Identifying a crystal with a chosen formation energy among crystals of space group I4mm

We search 14 crystals of space group I4mm for one with a formation energy of −1.2204 eV/atom to within 0.0500 eV/atom, computing each candidate in turn with PET-OMAD-S in UPET. For all candidates, the mean atomic mass is available beforehand:

```
candidate	mean atomic mass (u)
Pt6GeSb	170.6
HgSnPb3S5	110.1
YScGaN3	40.9
ZrHfAlN3	56.5
Hg4PbSe2S3	126.4
Zr2Hf2Si4SeS3	68.9
GaCuAg	80.4
Sc3InBN5	33.1
Cs2Tl2BrCl5	93.2
GaMoAs	80.2
TaSiGe	93.9
ZnSnPb3S5	96.6
MoSiGe	65.6
CdSnPb3S5	101.3
```

Guided by earlier results for crystals of space group I4mm, in which the formation energy is mostly higher where the mean atomic mass is higher, the search proceeds accordingly. Starting with CdSnPb3S5, we obtain a formation energy of −0.5170 eV/atom. To lower the result, the search moves to a lower mean atomic mass with ZrHfAlN3 (56.5 u), which gives −1.5965 eV/atom. Linear estimation gives a mean atomic mass of about 72.1 u for the target. Among the candidates left, Zr2Hf2Si4SeS3 lies nearest at 68.9 u, and its result is −1.2557 eV/atom. This crystal meets the target of −1.2204 eV/atom within the tolerance, so the search stops here.